At which biaxial strain in the (10-10) plane does the in-plane stress of SiC (P3m1) reach -14.4 GPa within 1.0 GPa? Determined by calculations with Vashishta in LAMMPS. The available settings are limited to -3, -1.5, +1.5 and +3 %.

At -1.5 %: -6.8 GPa. As more stretching needs more tensile stress, a value that is too high points to -3 %. That run gives -14.1 GPa. The search is complete after two runs, as this result lies within tolerance.